Which of 14 films that contain titanium has an electron affinity of 5.181 eV, within 0.100 eV? The electron affinity is calculated with PBEsol in VASP, one candidate at a time.

The table below lists the band gap for each candidate, as obtained in earlier calculations.

```
candidate	crystal structure	film	band gap (eV)
SrCaTi2O6(100)	I-42m	5.4 Å	3.238
MgTiO3(001)	C2/m	19.1 Å	2.851
Li2TiO3(010)	C2/c	4.3 Å	2.245
HfTiSe4(110)	I4_1/amd	12.5 Å	0.760
KLaTiO4(100)	P4/nmm	7.6 Å	2.942
Ti3S2O4(001)	–	7 Å, S at the surface	1.067
HfTiSeO3(001)	–	7 Å, Se at the surface	1.326
TiO2(110)	Pbcn	10.5 Å	2.615
Ti2GeSnO8(001)	Immm	9.8 Å	1.356
BaTiAg2Se4(001)	I222	12.6 Å	0.719
HfTiO4(110)	I4_1/amd	4.8 Å	3.161
TiSiN2O(010)	Cc	11.6 Å	1.864
MgTi2O5(001)	Cmcm	10.0 Å	2.239
ZrTiO4(100)	C2/m	10.1 Å	1.989
```

In earlier results for films that contain titanium, the electron affinity is mostly smaller where the band gap is larger. This was taken as a guide for the search among films that contain titanium.

1. For TiO2(110), taken first, the electron affinity is found to be 4.721 eV.
2. Since the result is too low, MgTi2O5(001) follows, its band gap being smaller at 2.239 eV. It gives 3.892 eV.
3. MgTi2O5(001) does not follow the rule of thumb: its result moved away from the target. Factors besides the band gap matter. Search continued. Since the result is too low, HfTiSeO3(001) follows, its band gap being smaller at 1.326 eV. It gives 4.726 eV.
4. Linear estimate: band gap about 0.828 eV. The closest remaining candidate is HfTiSe4(110), at 0.760 eV. Result: 5.154 eV.

This matches the target within the tolerance, and the search ends with this crystal.